Target ionisation energy among films with (110) faces

To identify which of 9 films with (110) faces has an ionisation energy of 5.030 eV, within 0.200 eV, candidates are calculated singly with vdW-DF-cx in SIESTA. The geometries used here had been relaxed with PBEsol.

The band gap of each candidate is known from earlier calculations and is listed below.

```
candidate,crystal structure,film,band gap (eV)
SiGeO4(110),C222_1,5.0 Å,4.423
Ge2N2O(110),Cmc2_1,4.9 Å,1.929
BaLi4P2(110),I4_1/amd,6.6 Å,1.174
ZrHfO4(110),I4_1/a,5.4 Å,2.835
HfSiO4(110),F-43m,8.7 Å,0.825
BPC2(110),P222_1,14.3 Å,0.430
Cs2SnCl6(110),Fm-3m,7.3 Å,2.869
SnPb4Se5(110),I4/mmm,12.1 Å,0.786
Y2Sc3N5(110),I4/mmm,4.7 Å,0.398
```

As a guide, earlier data on films with (110) faces show that the ionisation energy is mostly higher for those whose band gap is larger.

For SnPb4Se5(110), the first candidate, the ionisation energy comes out as 4.248 eV. With the result too low, the search turns to a larger band gap. BaLi4P2(110), with 1.174 eV, gives 2.942 eV. Contrary to expectation, BaLi4P2(110) gave a result further from the target, so the band gap is not the sole determinant. The search proceeds. With the result too low, the search turns to a larger band gap. ZrHfO4(110), with 2.835 eV, gives 5.170 eV. This matches the target within the tolerance, so this crystal is the one sought.